The aim here is to find the biaxial strain in the (0001) plane at which MoSeS (R3m) has a minimum direct gap of 2.118 eV, to within 0.020 eV. The runs were done with GLLB-SC in GPAW 26.7.0. The crystal structures were relaxed beforehand with PBE+D3(BJ), a different method from the one used for the values here. Calculations are available only at the following settings: -2, -1, 0, +1 and +2 %.

A first calculation at 0 % yields 1.938 eV. Too low so far, and one point is not enough to choose a direction. The second run, at +1 %, gives 1.808 eV.

A straight-line estimate through the last two runs lands at about -1.4 %. Since -1 % is the nearest available setting, that was run next, giving 2.071 eV. The last step went the right way but not far enough, so the next run is at -2 %, further on. It gives 2.115 eV. That meets the target within the tolerance, which ends the search after four runs.

The runs described in this entry are summarised below, in the order in which they were run.

```
strain (%)  minimum direct gap (eV)
0                             1.938
1                             1.808
-1                            2.071
-2                            2.115
```